**Using biaxial strain in the (001) plane to steer NiCu5 (C2/m) toward a chosen mean nearest-neighbour distance**

This search concerns NiCu5 (C2/m): which biaxial strain in the (001) plane gives a mean nearest-neighbour distance of 2.46 Å, within 0.01 Å? Each run is an LDA calculation in CP2K 2026.2. Only the settings -2.25, -1.5, -0.75 and 0 % are available, so the search is limited to these values.

The search opens with a run at 0 %, which gives 2.48 Å. Our value is too high, and stretching a crystal usually moves its atoms apart. The search therefore moves to -0.75 %, where we get 2.46 Å. This is within the tolerance, so the search ends here.